# On the share of S replaced by O needed for a given volume per atom in KS (P-62m)

At which share of S replaced by O does the volume per atom of KS (P-62m) reach 22.20 Å³, within 0.50 Å³? Calculations with PBE in GPAW 26.7.0 answer this. Runs could be performed at 0, 33.3, 66.7, 83.3 and 100 % and at no other settings.

At 0 %, the first run yields 31.44 Å³. With the first run placed at the extreme end of the range and its result too high, the search could only move in one direction. 33.3 % was therefore tried next, giving 27.16 Å³. Drawing a straight line through the last two results puts the target near 72 %, so the next run is at 66.7 %, the closest setting available. It gives 23.12 Å³. Going further in the same direction, a run at 83.3 % gives 20.81 Å³. For the neighbouring settings 66.7 % and 83.3 %, the results fall on either side of 22.20 Å³ and both lie outside the tolerance. 66.7 % is the closer, with 23.12 Å³. A straight line between the two results meets the target at about 73 %.